Target: a transverse speed of sound of 2.826 km/s, tolerance 0.050 km/s, among 9 crystals that contain silicon. The calculations use MACE-MPA-0 in MACE and treat one candidate at a time. The following list shows the mean atomic mass, known for all candidates.

```json
[
  {"candidate": "Ni3PtSi8", "structure": "R-3m", "mean atomic mass (u)": 49.65},
  {"candidate": "Zr2HfNiSi4", "structure": "Pm", "mean atomic mass (u)": 66.50},
  {"candidate": "Co5PdSi5Ge", "structure": "Pmm2", "mean atomic mass (u)": 51.18},
  {"candidate": "YInSi2O7", "structure": "C2", "mean atomic mass (u)": 33.81},
  {"candidate": "Si6SnPb", "structure": "R3m", "mean atomic mass (u)": 61.80},
  {"candidate": "Pd3PtSi8", "structure": "C2/m", "mean atomic mass (u)": 61.59},
  {"candidate": "La2MgSiO6", "structure": "R-3", "mean atomic mass (u)": 42.62},
  {"candidate": "PdPtSi4", "structure": "Fdd2", "mean atomic mass (u)": 68.97},
  {"candidate": "Co3Ni4Si4", "structure": "P3m1", "mean atomic mass (u)": 47.63}
]
```

For crystals that contain silicon, earlier results link a higher mean atomic mass to a lower transverse speed of sound in most cases. The search uses this to pick candidates. We start with La2MgSiO6. Its transverse speed of sound comes out as 3.750 km/s. The result exceeds the target. We move to a higher mean atomic mass and pick Zr2HfNiSi4 (66.50 u), which gives 2.830 km/s. This is the crystal sought. The search takes two runs in all.